## Finding the pressure that gives ReWS4 (P-6m2) a chosen lattice parameter c

For ReWS4 (P-6m2), we look for the pressure that gives a lattice parameter c of 11.8783 Å within 0.0300 Å. The lattice parameter c is calculated with rev-vdW-DF2, using VASP 6.6.1. For this question, the set of allowed settings is fixed: 0, 1.5, 3, 4.5 and 6 GPa.

Starting at 0 GPa, the calculation gives 12.2078 Å. At this point the result is too high. It is known that pressure usually shortens the lattice parameters. Applying this, the next setting is 1.5 GPa, and the run gives 12.0232 Å.

The linear estimate from the last two runs is about 2.7 GPa. At 3 GPa, the nearest available setting, the result is 11.8837 Å. No further runs are needed, because this value is within the tolerance. In total, the search took three runs.